# Looking through crystals that contain scandium for a set value of formation energy

Which of these 12 crystals that contain scandium comes to a formation energy of -1.6125 eV/atom within 0.0800 eV/atom? Candidates are taken one at a time, with r2SCAN+rVV10 calculations in the unnamed code.

Earlier calculations give the following values of volume per atom for the candidates.

| candidate | structure | volume per atom (Å³) |
|---|---|---|
| YSc5N6 | C2/m | 11.9 |
| Ba3Sc2O6 | I4/mmm | 16.6 |
| ScAgS2 | P3m1 | 20.6 |
| ScGaO3 | R-3 | 10.6 |
| Sc3InO | Pm-3m | 17.3 |
| Sc3AlO | Pm-3m | 16.6 |
| Sc2Cl3F3 | P-6m2 | 15.6 |
| ScAl2InO6 | P2_1/c | 10.8 |
| ScNbGe2F6 | Amm2 | 14.5 |
| ScAlGa2O6 | P1 | 10.7 |
| MgSc2N | P6_3/mmc | 17.7 |
| ScPbAsI2 | P-6m2 | 41.2 |

The choice is steered by earlier results for crystals that contain scandium, in which volume per atom and formation energy mostly rise together, a larger volume per atom going with a higher formation energy.

1. The calculation for YSc5N6, the first candidate, gives -2.1967 eV/atom.
2. That is too low, so a crystal with a larger volume per atom is next: Sc3InO, whose volume per atom is 17.3 Å³. It gives -1.6724 eV/atom.

This is the crystal we were looking for, so the search stops here.